This part searches for a value of the share of Hg replaced by Cd that brings the Debye temperature of HgTe (zinc blende) to 142 K. Results within 2 K count as a match. The method is Stillinger-Weber, and the program is LAMMPS. Runs are possible only at the following settings: 0, 25, 50, 75 and 100 %.

The search begins at 50 %. Here the result is 161 K. The first result is too high. It is not yet clear which way to go. To find out, a run at 75 % follows. It gives 175 K. A straight line through the last two runs reaches the target at about 16 %. The nearest available setting is 25 %. It gives 149 K. Following a straight line through the last two points, the target lies near 12 %. The next run is therefore at 0 %. It gives 138 K. The settings 0 % and 25 % are neighbours. The target of 142 K lies between their results. Neither result is within the tolerance. The closest one is 0 %, with 138 K. A straight line between the two results reaches the target at about 9 %.